A chosen volume per atom sought among crystals that contain selenium

Target: a volume per atom of 25.06 Å³ within 0.40 Å³, among 12 crystals that contain selenium. Each candidate is calculated in turn with rev-vdW-DF2 in VASP.

Known mean atomic mass of each candidate:

| candidate | structure | mean atomic mass (u) |
|---|---|---|
| TaWTe3Se | P3m1 | 137.8 |
| Pd2Pt2TeSe6S | P1 | 103.0 |
| VSn3Se8 | P-3m1 | 86.6 |
| VSnTe3Se | P3m1 | 105.2 |
| Bi3SbTe2Se2S2 | Cm | 122.6 |
| BeGeTeSe | P-6m2 | 72.1 |
| TiMoSe3S | P3m1 | 68.8 |
| Bi2Sb2Te5Se | C2/m | 137.8 |
| BiSbTeSe2 | P2/m | 123.3 |
| GeSn4Se8S2 | P3m1 | 82.9 |
| Pb4SeS3 | Imm2 | 125.5 |
| PtW3Se3S5 | P3m1 | 95.3 |

In earlier results for crystals that contain selenium, mean atomic masses and volumes per atom mostly rise together: a higher mean atomic mass usually means a larger volume per atom. This guides the choice.

The first candidate, VSn3Se8, gives 24.47 Å³. Since the target is undershot, the next candidate is PtW3Se3S5, whose mean atomic mass is higher at 95.3 u, and it returns 19.13 Å³. The result for PtW3Se3S5 runs against the rule of thumb, showing that more than mean atomic mass matters. The search continues. Since the result falls short, the next pick has a higher mean atomic mass: TaWTe3Se at 137.8 u, yielding 25.00 Å³. Match found after three runs: this crystal meets 25.06 Å³ within tolerance.